This search concerned the pressure needed for CsLaMoO5 (P4/nmm) to reach a mean nearest-neighbour distance of 2.0356 Å, within 0.0020 Å. The mean nearest-neighbour distance was calculated with PBEsol, using VASP 6.6.1. Runs could be performed only at 0, 3, 6 and 9 GPa.

At 0 GPa, the first run gave 2.0679 Å. At this stage the result was too high. It is known that pressure usually brings the atoms closer together, so the search moved to 3 GPa. There the value was 2.0531 Å.

A straight line through the last two runs reached the target at about 6.5 GPa. The nearest available setting was 6 GPa, which gave 2.0433 Å. A linear estimate from the last two runs put the target at about 8.4 GPa, so the next run was made at the nearest available setting, 9 GPa. It gave 2.0358 Å. This met the target within the tolerance, which concluded the search.